The question here is which of 16 crystals of two elements has a density of 8.750 g/cm³, within 0.400 g/cm³, where the density is calculated with PBE in the unnamed code one candidate at a time.

For guidance, the table below gives the known mean atomic mass of each candidate.

\begin{tabular}{lr}
\hline
candidate & mean atomic mass (u) \\
\hline
EuBe4 (Pm-3m) & 38 \\
Hf3F2 (P6/mmm) & 115 \\
TiTa7 (Cmmm) & 164 \\
Ca3C8 (P6/mmm) & 20 \\
Nb3Re (Cu3Au type) & 116 \\
GaAs (Imm2) & 72 \\
Ni2N (rutile) & 44 \\
Zn2P (P4/nmm) & 54 \\
Ga2O3 (C2/m) & 37 \\
Ge5F (P6/mmm) & 64 \\
Sn4S (Pm-3m) & 101 \\
InOs (R-3m) & 153 \\
Ni3Cu2 (Fmmm) & 61 \\
Sn3H (Fm-3m) & 89 \\
Sr3Os (Cu3Au type) & 113 \\
Zn2O (R-3m) & 49 \\
\hline
\end{tabular}

The choice is guided by a pattern seen in earlier results for crystals of two elements: a higher mean atomic mass mostly comes with a higher density.

The first candidate is Ca3C8, and its density comes out as 3.402 g/cm³.

Below target. The next choice is Sn3H, with a higher mean atomic mass of 89 u. Its result is 6.367 g/cm³.

The linear estimate from the last two results is a mean atomic mass of about 144 u, so we take InOs, whose mean atomic mass of 153 u is nearest among those left. It gives 14.560 g/cm³.

A linear estimate based on the last two results points to a mean atomic mass of about 108 u. Among the candidates still open, Sr3Os (113 u) is nearest, giving 6.011 g/cm³.

Fitting a straight line through the two most recent results gives a mean atomic mass of about 126 u, and the nearest remaining candidate, Nb3Re at 116 u, yields 10.913 g/cm³.

The target lies below this value. The next crystal should have a lower mean atomic mass, and Hf3F2, at 115 u, is chosen. Its result is 8.502 g/cm³.

This is the crystal we were looking for, so the search ends here, after six runs.